Using PBE+D3(BJ) in VASP, we will search for the biaxial strain in the (0001) plane at which the density of NbBiSe4 (P-6m2) comes to 7.331 g/cm³, allowing a deviation of 0.020 g/cm³. For this question, the allowed settings are -3.6, -2.4, -1.2 and 0 %. A run at any other setting is not possible.

To begin, a run at −3.6 % yields 7.476 g/cm³. So far the value is too high. Since stretching a crystal usually lowers its density, the next setting should lie on the side this points to, so we try −1.2 %. It gives 7.215 g/cm³. A straight line through the last two runs reaches the target at about −2.3 %. The nearest available setting is −2.4 %, which gives 7.340 g/cm³. Since this lies within the tolerance, no further runs are needed.